**Target bulk modulus: candidates among crystals that contain aluminium**

Among 15 crystals that contain aluminium, we look for a bulk modulus of 81.4 GPa within 5.0 GPa, calculating one candidate after another with MACE-MPA-0 in MACE.

The table lists the formation energy for each candidate, taken from earlier calculations.

| candidate | structure | formation energy (eV/atom) |
|---|---|---|
| Al3Ag | Cu3Au type | 0.04 |
| Li3AlGa2O6 | P-31m | -2.27 |
| ScAlGa2O6 | P1 | -2.67 |
| Al2Ga2SbAs2P | Cm | -0.35 |
| Al6Sb2As3P | P3m1 | -0.15 |
| Nb6AlPt | Pm-3 | -0.33 |
| AlGa2PN2 | P3m1 | -0.54 |
| Al3CoNiCu | P3m1 | -0.49 |
| ScAl6GaN8 | C2/m | -1.13 |
| Ta3NbAl4O16 | Immm | -3.01 |
| YSc2AlN4 | P4/mmm | -1.55 |
| Al2Ga4PN5 | P3m1 | -0.60 |
| Na2AlGaSi4O12 | C2 | -2.75 |
| AlGaIn4N6 | Cm | -0.30 |
| Al3Ga3As4P2 | Pmn2_1 | -0.45 |

Candidates are chosen using a trend seen in earlier results for crystals that contain aluminium. Those with a higher formation energy mostly show a lower bulk modulus.

We begin with Al6Sb2As3P, which gives 68.8 GPa.

To raise the value, the next candidate has a lower formation energy. This is Al2Ga2SbAs2P at -0.35 eV/atom, giving 67.2 GPa.

With Al2Ga2SbAs2P, the result moved away from the target despite its formation energy. The formation energy is therefore not all that counts, and we continue. To raise the value, the next candidate has a lower formation energy. This is AlGa2PN2 at -0.54 eV/atom, giving 106.7 GPa.

The straight line through the last two results reaches the target at a formation energy of about -0.42 eV/atom. Next is Al3Ga3As4P2, whose formation energy of -0.45 eV/atom is nearest, and the result is 79.2 GPa.

This crystal falls within the tolerance and is therefore the match. The search took four runs.